The target is a width of the top valence band of 3.34 eV for BeS (P4/nmm), within 0.08 eV, and the setting to be found is the pressure. All runs use PBEsol in the unnamed code. Runs are possible at 0, 0.3, 0.7, 1.5, 3, 5, 7.5 and 10 GPa and at no other setting.

We start at 7.5 GPa, which gives 3.98 eV. The value is too high, and a single run does not indicate the direction. A second run at 1.5 GPa therefore follows, and it gives 2.99 eV.

Drawing a straight line through the last two results gives about 3.62 GPa for the target. The closest setting that can be run is 3 GPa. It gives 3.32 eV. That result is close enough to 3.34 eV, and the search stops.